We look for an elastic constant C12 of 50.3 GPa, to within 5.0 GPa, among 13 crystals that contain thallium, calculating the candidates one by one with PBE in VASP.

For each candidate, the mean nearest-neighbour distance is available from previous calculations and is listed below.

```
candidate	mean nearest-neighbour distance (Å)
Ti3TlN (Pm-3m)	2.2803
Tl2SnAs2S6 (P-3)	2.4800
Tl2Te5 (I4/m)	2.9627
TlBi2 (P6/mmm)	3.3573
Tl3I2Br (P-6m2)	3.4829
MnTlF3 (cubic perovskite)	2.3293
SrTl (CsCl type)	3.5687
Li3TlTe3 (Pm-3m)	3.0116
Tl2IBr (P4/mmm)	3.5825
TlAu3O2 (P-3m1)	2.3117
MnTlNi2 (Heusler)	2.6568
Sr2TlAsI2 (P-6m2)	3.3450
Tl2WCl6 (Fm-3m)	2.6386
```

Among crystals that contain thallium, a larger mean nearest-neighbour distance has mostly gone together with a lower elastic constant C12 in earlier results. This helps us decide which candidate to try.

We start with Tl3I2Br, which gives 11.2 GPa. The result is below the target, so we pick a crystal with a smaller mean nearest-neighbour distance. Li3TlTe3, at 3.0116 Å, gives 14.1 GPa. Since this falls short, the next candidate should have a smaller mean nearest-neighbour distance. We take Tl2WCl6, with 2.6386 Å, and get 11.2 GPa. The rule of thumb fails for Tl2WCl6, whose result lies further from the target. So the mean nearest-neighbour distance is not all that counts. We continue. To bring the result up, we choose Ti3TlN, whose mean nearest-neighbour distance is smaller at 2.2803 Å. The calculation gives 135.9 GPa. Drawing a straight line through the last two points, we expect the target at a mean nearest-neighbour distance of roughly 2.5263 Å. Tl2SnAs2S6, with 2.4800 Å, is nearest among those left. Its result is 31.4 GPa. From the last two results, a straight line reaches the target at a mean nearest-neighbour distance of about 2.4439 Å. We take MnTlF3 (2.3293 Å), the nearest remaining candidate, and get 47.7 GPa. So this is the crystal in question, and no further candidates need to be checked.